## Finding the thickness of a film with (11-20) faces that gives ZrNbC2 (R-3m) a chosen work function

The goal is the thickness of a film with (11-20) faces at which ZrNbC2 (R-3m) has a work function of 3.68 eV, to within 0.01 eV. Each run uses PBE in ABINIT. Only 4.9, 6.5, 8.1 and 9.7 Å are open to calculation.

The first run, at 6.5 Å, gives 3.54 eV. This is too low. With a single run the direction is unknown, so we test 4.9 Å and get 3.68 eV. The target is 3.68 eV, and this result lies within the tolerance. We stop here.